Search among crystals of space group P-42m for a specified band gap

Which of 16 crystals of space group P-42m has a band gap of 0.6 eV, within 0.1 eV? To answer this, candidates are calculated one after another using PBEsol in Quantum ESPRESSO.

The mean nearest-neighbour distance of each candidate is known from earlier calculations and is listed below.

```
candidate	mean nearest-neighbour distance (Å)
Li8SO3	1.822
Zn2CdP2	2.477
Al2InBN4	1.770
Ga4Sb2AsP	2.469
B4Sb2AsP	2.078
In4SbAsP2	2.609
Al4Sb2AsP	2.483
AlGaIn2As4	2.510
NaLiTiCu2Se4	2.461
LiTaCu2Se4	2.445
ZrHf2TiO8	1.992
AlGa6InN8	1.945
In4As2PN	2.370
ZnCdCu4Sn2S8	2.316
Zr3HfO8	2.071
ZrTi3O8	1.903
```

The choice is guided by earlier results for crystals of space group P-42m, in which a larger mean nearest-neighbour distance usually accompanies a smaller band gap.

1. Starting with AlGa6InN8 gives a band gap of 1.5 eV.
2. With the value above the target, a candidate with a larger mean nearest-neighbour distance is needed, and Zr3HfO8 (2.071 Å) gives 4.1 eV.
3. Contrary to expectation, Zr3HfO8 takes the value further from the target, which shows that the mean nearest-neighbour distance does not determine everything. The search goes on. Since the result is above the target, In4SbAsP2 is chosen next for its larger mean nearest-neighbour distance of 2.609 Å. Its result is 0.0 eV.
4. Linear estimate from the last two results: mean nearest-neighbour distance about 2.530 Å. Closest remaining candidate: AlGaIn2As4, at 2.510 Å. Result: 0.2 eV.
5. A straight line through the two most recent results gives an estimated mean nearest-neighbour distance of 2.312 Å for the target. ZnCdCu4Sn2S8, whose mean nearest-neighbour distance of 2.316 Å is the nearest available, gives 0.0 eV.
6. With ZnCdCu4Sn2S8 the value drifted away from the target instead of approaching it. This indicates that the mean nearest-neighbour distance is not the whole story, and the search continues. With the value below the target, a candidate with a smaller mean nearest-neighbour distance is needed, and B4Sb2AsP (2.078 Å) gives 0.7 eV.

The result is within tolerance of the target, which identifies this as the crystal sought.